Control of the mean nearest-neighbour distance of TaNbAl2O8 (Cm) through the biaxial strain in the (010) plane

The question here is at which biaxial strain in the (010) plane the mean nearest-neighbour distance of TaNbAl2O8 (Cm) reaches 1.885 Å, within 0.002 Å. I answered it with PBE calculations in GPAW. Only a fixed set of settings could be run, namely -2.4, -1.2, 0, +1.2 and +2.4 %.

At 0 %, the first calculation yielded 1.877 Å. It is known that stretching a crystal usually moves its atoms apart. Because the current value was too low, this pointed to +1.2 % as the next setting, and the run there gave 1.881 Å.

From a straight line through the previous two runs, I estimated about +2.4 %. The nearest setting available was +2.4 %, where the value came out as 1.885 Å. Since this value lies within the tolerance, no further runs were needed, and the search took three runs in total.